In this example we search among 12 crystals that contain selenium. The goal is an elastic constant C13 of 8.17 GPa, within 0.70 GPa. We run rVV10 calculations in the unnamed code, one candidate after another.

We already know the mean nearest-neighbour distance for every candidate from earlier calculations. Here they are.

```
candidate	structure	mean nearest-neighbour distance (Å)
La2SeCl2F2	R-3m	2.7139
TaSe2	CdI2 type	2.6335
MgSc2Se4	R-3m	2.5683
GaInSeS	P-6m2	2.5451
Sn3Te5Se	R3	3.0002
Mo3Te5Se	R3	2.6254
WTeSe	P-3m1	2.6459
TaSe2	P6_3/mmc	2.6346
Ga2TeSe	R3m	2.5514
Se2C	rutile	1.7128
SeCO	R3m	1.3553
GaInSe2	R3m	2.6115
```

We can use earlier results for crystals that contain selenium. In these, a larger mean nearest-neighbour distance usually comes with a higher elastic constant C13. So the mean nearest-neighbour distance helps us choose.

We start with La2SeCl2F2. The calculation gives 21.23 GPa. The target is lower than this. We move to a crystal with a smaller mean nearest-neighbour distance. That is GaInSeS, at 2.5451 Å. The result is 12.91 GPa. This result is too high. So we pick a crystal with a smaller mean nearest-neighbour distance. We choose Se2C, whose mean nearest-neighbour distance is 1.7128 Å. It gives 7.88 GPa. Se2C is the answer. It gives 7.88 GPa, which meets the target of 8.17 GPa. This took three runs.